Which of the 11 crystals that contain copper has a minimum direct gap of 1.0 eV? A result within 0.1 eV is accepted, and the minimum direct gap is obtained for each candidate separately from rSCAN calculations in GPAW 26.7.0. Before the values were computed, the structures were relaxed with PBEsol.

The mean atomic mass of each candidate is already known and is listed below.

| candidate | mean atomic mass (u) |
|---|---|
| CuAgO (Cmcm) | 62.47 |
| LiCuO (Cmcm) | 28.83 |
| ScGaCu2O4 (P-3m1) | 38.22 |
| AlGaCu2O4 (P-3m1) | 35.97 |
| TlCuO (Cmcm) | 94.64 |
| CdCu2SiSe4 (I-4) | 72.93 |
| CuRhO2 (R-3m) | 49.61 |
| Cu4SO (P-43m) | 50.37 |
| AlGaCu2Se4 (I-4) | 67.46 |
| TaCu3Te4 (P-43m) | 110.25 |
| Cu3AgO2 (R-3m) | 55.08 |

Earlier results for crystals that contain copper show that those with a higher mean atomic mass mostly have a smaller minimum direct gap. This is used to guide the choice of the next candidate. The search is begun with Cu4SO, for which 1.4 eV is obtained. A value above the target calls for a crystal with a higher mean atomic mass. The choice falls on AlGaCu2Se4 (67.46 u), which yields 1.0 eV. This result is within the tolerance of the target, so the search among the crystals is complete.